## Matching the surface energy of ScGaN2 (P3m1) to a target through the thickness of a film with (11-20) faces

We searched for the thickness of a film with (11-20) faces that brings the surface energy of ScGaN2 (P3m1) to 1.41 J/m² within 0.01 J/m², using PET-OMat-S in UPET. The possible settings are 5, 6.7, 8.4 and 10.1 Å, and no others.

The first run, at 10.1 Å, gives 1.27 J/m².

Since the first run was already at an end of the range and came out too low, all remaining settings lie on one side. 8.4 Å is next and gives 1.30 J/m².

The last step went the right way but not far enough, so the next run is at 6.7 Å. It gives 1.31 J/m².

Still short of the target after the last step, we go further to 5 Å, which yields 1.41 J/m².

This lies close enough to the target of 1.41 J/m², and the search is complete after four runs.